We search 14 crystals of space group Pmm2 that contain lead for a mean nearest-neighbour distance of 2.6818 Å. The tolerance is 0.0200 Å. Candidates are calculated one after the other with SevenNet-0 in SevenNet.

Below, each candidate appears with its known mean atomic mass.

| candidate | mean atomic mass (u) |
|---|---|
| BaSn2PbO6 | 67.8 |
| ZrSnPb2O6 | 72.0 |
| LaTaPb2O6 | 83.0 |
| BaTi2PbO6 | 53.6 |
| MgZr2PbO6 | 51.0 |
| TiPbSeO2 | 73.2 |
| GeSn2Pb | 129.3 |
| BaSrZrPbO6 | 61.9 |
| HfTiPb2Se6 | 111.5 |
| HfPbBi2O6 | 90.0 |
| BaSrSnPbO6 | 64.7 |
| TiSnPb2O6 | 67.7 |
| HfNbPb2O6 | 78.2 |
| HfSnPb2O6 | 80.8 |

In earlier results for crystals of space group Pmm2 that contain lead, a larger mean nearest-neighbour distance mostly comes with a higher mean atomic mass. Candidates are chosen with this in mind.

The search begins with HfSnPb2O6, which gives 2.1570 Å. Since this is too low, a crystal with a higher mean atomic mass is taken next: GeSn2Pb, with a mean atomic mass of 129.3 u, which gives 2.7793 Å. Since the value is too high, we try HfTiPb2Se6. Its mean atomic mass of 111.5 u is lower. The result is 2.5795 Å. The search found no matching crystal. Judging by the results and the guiding rule, the wanted mean atomic mass lies between 111.5 u and 129.3 u. The untried candidates all fall outside these limits. Of the computed crystals, GeSn2Pb came nearest, at 2.7793 Å.